# Matching a prescribed basal-plane thermal expansion coefficient at 300 K within a set of crystals of space group P-3m1

The question is which of 10 crystals of space group P-3m1 has a basal-plane thermal expansion coefficient at 300 K of 17 ×10⁻⁶/K, within 1 ×10⁻⁶/K. I calculate the basal-plane thermal expansion coefficient at 300 K for one candidate at a time with PBEsol in VASP 6.6.1.

Before starting, I collect the known bulk modulus of each candidate from earlier calculations in a table.

| candidate | bulk modulus (GPa) |
|---|---|
| GaIn2N3 | 191 |
| Cs2PdC2 | 33 |
| Rb2PdC2 | 35 |
| Pb3Te2S | 49 |
| CaMg2As2 | 53 |
| Hf2TiC2N | 264 |
| CaMg2Bi2 | 38 |
| Zr2TaC2N | 280 |
| K2PdC2 | 38 |
| Bi2SO2 | 107 |

Earlier results for crystals of space group P-3m1 show that those with a higher bulk modulus mostly have a smaller basal-plane thermal expansion coefficient at 300 K. I use this to guide the choice of the next candidate.

My first calculation is for GaIn2N3. It gives 15 ×10⁻⁶/K. Too low. The next candidate has a lower bulk modulus: Bi2SO2 (107 GPa). The result is 17 ×10⁻⁶/K. That matches the target of 17 ×10⁻⁶/K within the tolerance, and I stop after two runs.